# The minimum direct gap as a search criterion across crystals that contain tellurium

We look among 9 crystals that contain tellurium for one with a minimum direct gap of 1.001 eV, within 0.050 eV. The minimum direct gap is calculated for one candidate at a time, with r2SCAN in GPAW. The crystal structures were relaxed with PBEsol beforehand.

Below, each candidate appears with its known mean atomic mass.

| candidate | structure | mean atomic mass (u) |
|---|---|---|
| CaAgTeF | P4/nmm | 74 |
| ZnCdTe2 | R3m | 108 |
| Zn4Te3O | Cm | 83 |
| Cs2TeCl6 | Fm-3m | 67 |
| In2Ag2Te3Se | C2 | 113 |
| Rb2Pd3Te4 | Fddd | 111 |
| Zn3CdTeSe3 | Cm | 84 |
| NaAsTeSe | R3m | 76 |
| Zn3TeSeS | Imm2 | 72 |

Among crystals that contain tellurium, those with a higher mean atomic mass mostly have a smaller minimum direct gap, according to earlier results. The search uses this trend. The search begins with ZnCdTe2, which gives 1.307 eV. Since the value is too high, we try In2Ag2Te3Se. Its mean atomic mass of 113 u is higher. The result is 0.490 eV. A straight line gives about 110 u for the mean atomic mass. Among the remaining crystals, Rb2Pd3Te4 (111 u) is nearest. The result is 0.768 eV. The search ended without a match. The results so far and the search rule place the wanted mean atomic mass between 108 u and 111 u. No untried candidate falls in that range. The closest result was that of Rb2Pd3Te4, at 0.768 eV.